# Finding a suitable minimum direct gap among crystals that contain zinc

Which of 8 crystals that contain zinc has a minimum direct gap of 4.681 eV, within 0.100 eV? To answer this, we calculate the minimum direct gap with HSE06 in VASP, one candidate at a time.

We begin with what is already known. Earlier calculations provide the mean nearest-neighbour distance for every candidate, and these values are collected here.

<table>
<tr><th>candidate</th><th>structure</th><th>mean nearest-neighbour distance (Å)</th></tr>
<tr><td>Zn2PbO4</td><td>Cmmm</td><td>1.98</td></tr>
<tr><td>SrZn2P2</td><td>P-3m1</td><td>2.59</td></tr>
<tr><td>ZnSiBiSb</td><td>I2_12_12_1</td><td>2.63</td></tr>
<tr><td>Zn3HgSe4</td><td>P-4m2</td><td>2.50</td></tr>
<tr><td>ZnGeO3</td><td>R-3</td><td>1.90</td></tr>
<tr><td>ZnGa4As4S</td><td>R3m</td><td>2.41</td></tr>
<tr><td>ZnBeS2</td><td>Pmc2_1</td><td>2.17</td></tr>
<tr><td>ZnO</td><td>rock salt</td><td>2.14</td></tr>
</table>

The choice is guided by earlier results for crystals that contain zinc. In these, a larger mean nearest-neighbour distance mostly comes with a smaller minimum direct gap. The first candidate is ZnSiBiSb, with a minimum direct gap of 0.407 eV. That is too low, so the next candidate should have a smaller mean nearest-neighbour distance: ZnGeO3, at 1.90 Å. It gives 4.636 eV. With this result the search ends: this crystal is the one that was looked for.